The question here is at which biaxial strain in the (001) plane the maximum zone-centre phonon frequency without LO shift of AlSb (zinc blende) reaches 339.5 cm⁻¹, within 1.0 cm⁻¹. We answer it with LDA calculations in VASP 6.6.1. The settings available for a run are -4.5, -3, -1.5 and 0 %, and nothing in between.

We start at 0 % and get 316.0 cm⁻¹. With the first run at the end of the range already too low, every remaining candidate lies on one side. The workflow picks −1.5 % and obtains 323.6 cm⁻¹. The last two results, joined by a straight line, point to about −4.6 %. Running at the nearest available setting, −4.5 %, gives 339.2 cm⁻¹. That is close enough to 339.5 cm⁻¹, and the search ends after three runs.